This search covers 13 crystals of space group R-3m. The target minimum direct gap is 2.996 eV, with a tolerance of 0.100 eV. One candidate at a time is calculated with PBEsol, using the unnamed plane-wave code.

For every candidate, the mean atomic mass is known beforehand. The following table gives it.

```
candidate    mean atomic mass (u)
Pb2SeS                        131
Li2HCl                         13
YCuO2                          46
Sc2AlIn2N5                     42
Ca3MgC4N8                      19
Na2IF                          48
Na2ClF                         25
Cs4GeSnCl12                    64
HfGe5N8                        47
Na2BrF                         36
Ge5SnN8                        42
LaAgO2                         70
HfSi5N8                        31
```

For crystals of space group R-3m, earlier results link mean atomic mass and minimum direct gap. When the mean atomic mass is higher, the minimum direct gap is mostly smaller. This guides the search.

The first candidate is Na2ClF. Its minimum direct gap comes out at 4.182 eV.

Since the result is too high, the next candidate has a higher mean atomic mass. It is Na2IF, whose mean atomic mass is 48 u. The calculation gives 1.750 eV.

A straight line through the last two results puts the target at a mean atomic mass of about 36 u. Among the remaining candidates, Na2BrF comes nearest, at 36 u. It gives 3.007 eV.

This value is close enough to 2.996 eV. The search is complete after three runs.